For MoS2 (R3m) we seek the biaxial strain in the (0001) plane that brings its minimum direct gap to 1.531 eV, allowing a tolerance of 0.010 eV. The calculations are run with LDA in FLEUR. Before these calculations were made, each structure was relaxed using PBE+D3(BJ). Only the settings 0, +0.75, +1.5 and +2.25 % can be computed. Intermediate values are not available.

At 0 % the calculation gives 1.770 eV. The opening run, at an extreme setting, gave too high a value. That leaves settings on a single side. Next is +1.5 %, with a result of 1.602 eV. A straight line through the last two runs reaches the target at about +2.13 %. The nearest available setting is +2.25 %, which gives 1.524 eV. We are within the tolerance, so the search is complete.